**Looking among crystals of three elements for one with a given basal-plane lattice thermal conductivity at 300 K**

The question is which of 11 crystals of three elements has a basal-plane lattice thermal conductivity at 300 K of 44 W/(m K), within 2 W/(m K). The basal-plane lattice thermal conductivity at 300 K is calculated for one candidate at a time with PBEsol in GPAW. Earlier calculations already give the transverse speed of sound for every candidate, as listed here:

```
candidate	structure	transverse speed of sound (km/s)
AlBO3	R-3c	6.306
AlGa2As3	I-4m2	2.949
Al3As2P	I-4m2	3.549
CaCd2As2	P-3m1	2.325
AlGa2Sb3	I-4m2	2.443
KIrS2	P-3m1	2.599
Ca2MgS3	P-3m1	3.978
Sr2PCl	R-3m	2.464
LiIrS2	P-3m1	2.544
Zn2TeS	P3m1	2.291
CdZnS2	P-4m2	2.302
```

Earlier results for crystals of three elements show that those with a higher transverse speed of sound mostly have a higher basal-plane lattice thermal conductivity at 300 K, which helps guide the choice of the next candidate. For the first candidate, CaCd2As2, the calculated basal-plane lattice thermal conductivity at 300 K is 3 W/(m K). That is too low, so the next candidate should have a transverse speed of sound that is higher: Ca2MgS3, with 3.978 km/s. It gives 10 W/(m K). The value falls short, so the next choice is AlBO3, whose transverse speed of sound of 6.306 km/s is higher. Its result is 43 W/(m K). That matches the target of 44 W/(m K), and the search ends after three runs.